The aim is to find the strain along [100] under uniaxial stress that brings the uniaxial stress of WMoSi4 (C2/m) to 4.3 GPa with a tolerance of 0.8 GPa. Calculations are carried out at the PET-OMat-S level in UPET. The settings considered here are limited to -2, -1, +1 and +2 %.

A first run is performed at +2 % and gives 7.8 GPa.

The present value is too high. Because more stretching needs more tensile stress, the appropriate next setting is +1 %, and this yields 4.0 GPa. The target is reproduced within the tolerance, and the search terminates at this point.